This entry searches 10 films with (010) faces that contain phosphorus for an electron affinity of 4.227 eV within 0.050 eV. Each candidate is calculated in turn with r2SCAN in VASP 6.6.1. For each candidate, the band gap is known from earlier calculations:

| candidate | crystal structure | film | band gap (eV) |
|---|---|---|---|
| Al2In2BP5(010) | Cm | 5.8 Å | 0.63 |
| Al3SbPN(010) | Cm | 3.6 Å | 2.15 |
| Ga3Sb2P(010) | Imm2 | 18.7 Å | 0.51 |
| MgGeP2(010) | Pna2_1 | 4.1 Å | 1.80 |
| AlGa2As2P(010) | Imm2 | 17.8 Å | 1.21 |
| AlGa3P2N2(010) | Cm | 3.5 Å | 2.84 |
| AlGaAsP(010) | Cm | 5.9 Å | 0.70 |
| AlGa2InP4(010) | Cm | 3.9 Å | 2.29 |
| Al2GaInSb2P2(010) | Cm | 6.2 Å | 0.79 |
| Al2In3As3P2(010) | Cm | 8.3 Å | 1.64 |

Within films with (010) faces that contain phosphorus, earlier data link a larger band gap with a smaller electron affinity in most cases. This guides the choice, and the rule is not applied beyond films with (010) faces that contain phosphorus.

The search begins with Al3SbPN(010), whose electron affinity comes out at 3.630 eV.

Too low: the search moves to a smaller band gap, choosing AlGa2As2P(010) (1.21 eV). The result is 4.198 eV.

With this result the crystal meets the target of 4.227 eV, after two runs in all.